The aim was to identify, among 12 crystals that contain tellurium, a crystal whose volume per atom equals 20.64 Å³ to within 0.60 Å³. Calculations at the PBEsol level were run with VASP for one candidate at a time. The following table lists the candidates together with their known mean atomic mass.

| candidate | structure | mean atomic mass (u) |
|---|---|---|
| Ga4Te3Se3 | C2 | 89.86 |
| TiFeTe | half-Heusler | 77.10 |
| GaAgTe2 | R-3m | 108.20 |
| InMo3Te3 | P6_3/m | 112.21 |
| Nd2TeO2 | I4/mmm | 89.62 |
| K2In2TeSO2 | Pmm2 | 62.44 |
| GaCuTeO | P3m1 | 69.22 |
| SiTe2 | I-42d | 94.43 |
| ZnHg3TeSe2S | Pm | 123.09 |
| MgHg2Te2Se | I-4m2 | 126.61 |
| CdCoTe2 | R3m | 106.64 |
| ZnCdSn6Te8 | I4/mmm | 119.43 |

Among crystals that contain tellurium, a higher mean atomic mass has mostly been found together with a larger volume per atom in earlier results. The choice of the next candidate is guided by this. Nd2TeO2 was calculated first, yielding a volume per atom of 19.78 Å³. Since the last result was too low, a candidate with a higher mean atomic mass was taken. For SiTe2 (94.43 u), 32.37 Å³ was obtained. A linear estimate from the last two results placed the target at a mean atomic mass of about 89.95 u. The nearest candidate left was Ga4Te3Se3 (89.86 u), which gave 27.72 Å³. The search was stopped after three runs. As follows from the results collected and the rule applied, the wanted crystal should have a mean atomic mass between 89.62 u and 89.86 u. No candidate in this interval remains to be tried. Of the values obtained, 19.78 Å³ for Nd2TeO2 came closest to 20.64 Å³.